The question is at which biaxial strain in the (0001) plane the minimum direct gap of GaAlN2 (P3m1) reaches 2.540 eV, within 0.007 eV. Calculations with WC in FLEUR answer it. The structures used here come from an earlier relaxation with PBE. Runs are available only at -2, -1, 0, +1 and +2 %.

Run one is at 0 % and gives 2.521 eV.

The result is too low. To learn the direction, a second run is made at +1 %. It gives 2.473 eV.

The step went the wrong way, so the search turns back. The run at -1 % gives 2.555 eV.

The search ends without a match. The target of 2.540 eV falls between the results for -1 % and 0 %. These are adjacent settings. Neither is within the tolerance. -1 % comes closest, at 2.555 eV. Interpolating linearly gives about -0.6 %.